Which of these 11 crystals that contain sodium has a minimum direct gap of 1.6 eV, within 0.2 eV? I answered this with G0W0@PBEsol calculations in VASP, one candidate after another. Before these calculations I relaxed the structures with PBEsol.

The mean atomic mass is already known for every candidate and is listed below.

| candidate | structure | mean atomic mass (u) |
|---|---|---|
| NaF | P6_3/mmc | 20.99 |
| NaNbSO2 | P4/mmm | 35.99 |
| Na2S | antifluorite | 26.01 |
| Na2Be3S4 | P-6m2 | 22.36 |
| NaNO3 | R-3c | 17.00 |
| NaI | rock salt | 74.95 |
| NaAgF2 | P4/mmm | 42.21 |
| BaNaP | P-62m | 63.76 |
| Na2CaOF2 | P4/mmm | 23.34 |
| NaHO | R3m | 13.33 |
| NaRhO2 | R-3m | 39.47 |

In earlier results for crystals that contain sodium, the mean atomic mass and the minimum direct gap mostly move in opposite directions, with a higher mean atomic mass usually meaning a smaller minimum direct gap. This guides my choice. The first candidate is NaHO, and its minimum direct gap comes out as 6.4 eV. Too high, so I move to a higher mean atomic mass and pick NaAgF2 (42.21 u). The result is 4.3 eV. To bring the value down I go to a higher mean atomic mass: BaNaP at 63.76 u gives 1.5 eV. This crystal meets the target within the tolerance, and I stopped after three runs.